The volume per atom of Sr (fcc) as a function of share of Sr replaced by Pb

We searched for the share of Sr replaced by Pb that brings the volume per atom of Sr (fcc) to 30.9 Å³ within 0.2 Å³, calculating each setting with r2SCAN in VASP 6.6.1. The available runs are restricted to 0, 37.5, 50, 75 and 100 %, and intermediate settings were not computed.

Starting at 37.5 %, we obtain 36.6 Å³. Since the value is too high and one run cannot tell which way to go, we checked 75 % as well and found 31.5 Å³. Since the value moved toward the target without reaching it, we went on to 100 %, which yields 31.0 Å³. The target, 30.9 Å³, is thus reached within the tolerance after three runs, and the search ends.

All of these runs are collected in the following table in the order in which they were carried out.

<table>
<tr><th>share replaced (%)</th><th>volume per atom (Å³)</th></tr>
<tr><td>37.5</td><td>36.6</td></tr>
<tr><td>75</td><td>31.5</td></tr>
<tr><td>100</td><td>31.0</td></tr>
</table>